## Which of the crystals that contain silver has the wanted minimum optical phonon frequency?

Using PET-OMAD-S in UPET 0.3.1, I calculate the minimum optical phonon frequency of one candidate at a time until one of 10 crystals that contain silver reaches 45.42 cm⁻¹, within 3.00 cm⁻¹.

The table shows the volume per atom of the candidates, taken from earlier calculations.

| candidate | structure | volume per atom (Å³) |
|---|---|---|
| MgAg | R-3m | 18.1 |
| Al2CuAg | Heusler | 14.6 |
| HfAgSn | P-62m | 20.1 |
| MgAgAuSn | F-43m | 18.9 |
| La2AgPtGe2 | P-6m2 | 22.5 |
| Ag3Au | Cu3Au type | 16.6 |
| Na4MgAg | I422 | 29.0 |
| AlCu2Ag | Pm | 13.6 |
| AgHgPS3 | Cc | 21.0 |
| AgAuI2 | P3m1 | 33.0 |

Earlier results for crystals that contain silver show that those with a larger volume per atom mostly have a lower minimum optical phonon frequency. I use this to guide my choice.

First I calculate La2AgPtGe2, which gives 50.15 cm⁻¹. Too high, so the next candidate should have a larger volume per atom. I pick Na4MgAg, with 29.0 Å³, which gives 43.72 cm⁻¹. With this crystal I have found the one with 45.42 cm⁻¹, after two runs in all.